At which strain along [0001] under uniaxial stress does the volume per atom of GaAlN2 (P3m1) reach 10.84 Å³, within 0.02 Å³? Calculations with MACE-MPA-0+D3(BJ) in MACE 0.3.16 are used to answer this question. Calculations are available only at the following settings: -2.4, -1.2, 0, +1.2 and +2.4 %.

A first calculation at 0 % yields 10.96 Å³. It is well established that stretching a crystal usually gives it more volume. As the current result was too high, the setting −2.4 % was the sensible next choice, and it returned 10.79 Å³.

The two latest results, joined by a straight line, suggest about −1.7 %. At −1.2 %, the closest available value, the calculation gives 10.87 Å³. This search finds no suitable setting. The results for the neighbouring settings −2.4 % and −1.2 % enclose 10.84 Å³, though neither comes within the tolerance. The nearer result belongs to −1.2 %, at 10.87 Å³, and a linear interpolation between the pair meets the target at about −1.6 %.

The following table summarises each of these runs in turn, from the first to the last.

<table>
<tr><th>strain (%)</th><th>volume per atom (Å³)</th></tr>
<tr><td>0</td><td>10.96</td></tr>
<tr><td>−2.4</td><td>10.79</td></tr>
<tr><td>−1.2</td><td>10.87</td></tr>
</table>